Which of the crystals that contain oxygen has the wanted minimum direct gap

Which of these 9 crystals that contain oxygen has a minimum direct gap of 2.878 eV, within 0.030 eV? The minimum direct gap is calculated with PBE+rVV10L+U in VASP 6.6.1, one candidate at a time. Before these calculations, all structures had been relaxed with PBE. To guide the choice, the mean atomic mass is known for all candidates:

| candidate | mean atomic mass (u) |
|---|---|
| SrZrTiPbO6 (F-43m) | 53 |
| SrTiO3 (I4/mcm) | 37 |
| SrTiO3 (cubic perovskite) | 37 |
| TiZn2GeO6 (R3) | 35 |
| TiSnPb2O6 (P4/mmm) | 68 |
| HfTiPb2O6 (P4/mmm) | 74 |
| Zn2GeSnO6 (R3) | 42 |
| SrTiO3 (P6_3/mmc) | 37 |
| ZrTiPb2O6 (P4/mmm) | 65 |

In earlier results for crystals that contain oxygen, the ones with a higher mean atomic mass mostly had a smaller minimum direct gap. This serves as a guide for the search.

Starting with TiZn2GeO6, the calculation gives 3.217 eV.

To bring the value down, a crystal with a higher mean atomic mass is needed. SrZrTiPbO6, with a mean atomic mass of 53 u, gives 2.874 eV.

This crystal is within the tolerance, and the search is complete.